Among 11 crystals of three elements, we are looking for a Young's modulus of 341.06 GPa, within 10.00 GPa, calculating one candidate after another with PET-OMat-S in UPET. Earlier calculations already give the mean nearest-neighbour distance of each candidate, listed below.

```
candidate  structure  mean nearest-neighbour distance (Å)
NbCr3C4         Pmmm                                 2.05
CoAgMo6         Pm-3                                 2.50
Li2GaNi3        R-3m                                 2.53
Fe2CoPd       I4/mmm                                 2.59
ZrTaN2         P-3m1                                 2.25
Al3In5Te8         C2                                 2.82
YAuS2           P3m1                                 2.57
Al3PtRu2        Cmmm                                 2.59
NiPtIr2         Pmmm                                 2.64
CoNi4Si10     I4/mmm                                 2.33
Ca3SiGe5          R3                                 2.69
```

For crystals of three elements, past results suggest that a lower Young's modulus usually comes with a larger mean nearest-neighbour distance. We pick candidates with that in mind.

1. We began with CoAgMo6, whose Young's modulus comes out at 172.04 GPa.
2. Too low. Going to a smaller mean nearest-neighbour distance, we tried ZrTaN2 (2.25 Å) and got 343.83 GPa.

With that, we have found the crystal we wanted, and no further candidates need checking.